Calculations with LDA in GPAW with local orbitals were performed for one candidate at a time, to identify which of 9 crystals of four elements has an effective hole mass of 0.15 mₑ within 0.03 mₑ. Atomic positions and cell parameters were taken from earlier relaxations with PBE+D3(BJ).

The candidates and their band gaps, as obtained in earlier calculations, are as follows.

| candidate | structure | band gap (eV) |
|---|---|---|
| ZrHfSn2S8 | P3m1 | 0.75 |
| W3MoSe2S6 | Cm | 0.76 |
| YPbPI2 | P-6m2 | 0.55 |
| BiAsTeSe2 | R3m | 0.37 |
| WMoSe2S2 | P-6m2 | 0.77 |
| Al4Te2SeS | Cm | 0.71 |
| WMoTeS3 | P3m1 | 0.42 |
| LiSbBr2F2 | Pmn2_1 | 2.63 |
| Ga4Te2SeS | Cm | 0.43 |

The choice of candidates relied on earlier results for crystals of four elements, in which the effective hole mass is mostly larger where the band gap is larger.

First, W3MoSe2S6 was calculated. The result is 0.68 mₑ.

Too high. Moving to a smaller band gap, the next candidate is WMoTeS3 (0.42 eV), which yields 0.89 mₑ.

WMoTeS3 moved the result away from the target. The band gap thus does not fully govern the outcome, and the search was continued. Since the value exceeds the target, BiAsTeSe2 was taken next because of its smaller band gap of 0.37 eV. The result is 0.16 mₑ.

The result matches the target of 0.15 mₑ within the tolerance, so this is the crystal sought.